This section searches 10 crystals that contain sodium for an elastic constant C12 of 8 GPa within 2 GPa. Each candidate is calculated in turn with PBE in VASP 6.6.1.

Earlier calculations give the mean nearest-neighbour distance of each candidate, as the following table lists.

```
candidate  structure  mean nearest-neighbour distance (Å)
NaI        rock salt                               3.2653
NaYZnN2         I4mm                               2.0214
NaCl       rock salt                               2.8467
NaSbSeS          R3m                               2.8554
NaLaBiI       P4/mmm                               3.2911
NaCaLaI6        P312                               3.1894
NaAsF4          R-3m                               2.1789
Na2TaNbO6      Fm-3m                               2.1520
Na8SeS3        Pm-3m                               2.8666
NaAsSeS          R3m                               2.7137
```

Earlier results establish a rule that holds for crystals that contain sodium: as the mean nearest-neighbour distance rises, the elastic constant C12 mostly falls. This rule steers the search.

1. The first candidate is NaSbSeS, and its elastic constant C12 comes out as 25 GPa.
2. To bring the result down, we take a crystal with a larger mean nearest-neighbour distance, namely NaCaLaI6 at 3.1894 Å. Its result is 12 GPa.
3. We continue with NaI, whose mean nearest-neighbour distance is larger at 3.2653 Å, because the last result is too high. This yields 8 GPa.

With this value within the tolerance, the search has found its crystal after three runs.